Which of the crystals that contain nickel has the wanted density

Here the question is which of 16 crystals that contain nickel gives a density of 10.13 g/cm³. A deviation of 0.20 g/cm³ is allowed. The density is calculated candidate by candidate, using PBEsol in the unnamed code. Each candidate comes with a known mean atomic mass. The values are listed here.

```
candidate      structure  mean atomic mass (u)
Fe2Ni2Ru            R-3m                    66
CoNi6Pt           P4/mmm                    76
NiS            rock salt                    45
Fe7Co4Ni3             Pm                    57
Mn3Ni8Pt            C2/m                    69
Ni3N              P6_322                    48
CoNiRuGe6           Imm2                    73
Fe3Ni4Pd3Pt2        P2/m                    93
Co3Ni2Pt        I4_1/amd                    82
Al3NiCuRh           Cmcm                    51
MnNi2P           Heusler                    51
CdNiTeSe             R3m                    94
Ni2PdIrSi2Ge2         Pm                    77
NiO                 R-3m                    37
CoNi2PdSi2Ge2         Pm                    61
CoNiO2              R-3m                    37
```

Earlier results for crystals that contain nickel show a trend. Those with a higher mean atomic mass mostly have a higher density. This guides the choice.

The search begins with NiS. The density is 5.99 g/cm³. That is too low. So the next crystal should have a higher mean atomic mass. The choice is Co3Ni2Pt, with a mean atomic mass of 82 u. It gives 12.00 g/cm³. A linear estimate points to a mean atomic mass of roughly 70 u. Of the remaining crystals, Mn3Ni8Pt is closest, with 69 u. The calculation gives 10.21 g/cm³. The value lies within the tolerance. The crystal we wanted has been found.